There are 15 crystals that contain thorium to choose from. We want one whose Debye temperature is 267.92 K, within 8.00 K, and we calculate one candidate at a time with r2SCAN in VASP 6.6.1.

Before we begin, it helps to see what is known. Earlier calculations give the following mean nearest-neighbour distances for the candidates.

| candidate | structure | mean nearest-neighbour distance (Å) |
|---|---|---|
| ThSc3 | Cu3Au type | 3.35 |
| ThIr2 | cubic Laves | 2.87 |
| ThAl | Cmcm | 2.91 |
| ThRu2Ge2 | I4/mmm | 2.61 |
| Th2AsPTe2 | P-4m2 | 3.08 |
| ThLaAg4 | P6/mmm | 2.97 |
| ThSbTe | P4/nmm | 3.24 |
| ThAu | Cmcm | 3.02 |
| ThSn3 | Cu3Au type | 3.35 |
| ThPt3 | Cu3Au type | 2.98 |
| ThSc | P4/mmm | 3.40 |
| ThPb3 | Cu3Au type | 3.46 |
| ThP | CsCl type | 3.08 |
| ThBiTe | P4/nmm | 3.27 |
| ThRu3B2 | P6/mmm | 2.36 |

A trend from earlier results guides the choice. Among crystals that contain thorium, those whose mean nearest-neighbour distance is larger mostly have a Debye temperature that is lower. Our first calculation is for ThBiTe. The Debye temperature is 182.67 K. We are below the target, so the next crystal should have a smaller mean nearest-neighbour distance. ThAl fits, with 2.91 Å, and gives 248.31 K. A straight line through the last two results puts the target at a mean nearest-neighbour distance of about 2.80 Å. Of the crystals left, ThIr2 comes nearest, with 2.87 Å. It gives 264.76 K. We are now within the tolerance, so this is the crystal the search was meant to find.